## The formation energy across crystals that contain carbon and how to locate a target value

Among 17 crystals that contain carbon, we look for a formation energy of 1.08 eV/atom, within 0.06 eV/atom. The formation energy of each candidate is calculated in turn, with rVV10 in VASP 6.6.1. The table below lists the mean atomic mass of each candidate, which is already known.

```
candidate	mean atomic mass (u)
ZrSi4Ge2C3 (P3m1)	38.49
Se2C (Pnma)	56.65
CuH12C4N20Cl2 (P4nc)	12.17
H6SeC8 (P2_1)	12.07
Ti4AlSiC2 (P-6m2)	33.82
H3CCl (P2_1/c)	10.10
NbSiSnC (P3m1)	62.93
Ti2Si4C5 (R-3m)	24.38
SiH22C16Br6N2F2 (P-1)	16.08
Hf2Si4C5 (R-3m)	48.12
LiInAu2B4C4 (P-3m1)	50.58
H27SeC17 (P-1)	6.90
Zr2Si4C5 (R-3m)	32.26
GeSnPb3C3 (P3m1)	106.12
Sn2C3 (R-3m)	54.69
TaNbC (P3m1)	95.29
TaSi3Ge2C2 (P3m1)	54.31
```

Among crystals that contain carbon, a higher mean atomic mass has mostly gone with a higher formation energy in earlier results. This tells us where to look first.

The first candidate is Ti4AlSiC2, and its formation energy comes out as -0.72 eV/atom. The result is below the target, so the next candidate should have a higher mean atomic mass. We take GeSnPb3C3, whose mean atomic mass is 106.12 u, and get 1.14 eV/atom. This result agrees with 1.08 eV/atom within the tolerance, and the search ends with this crystal after two runs.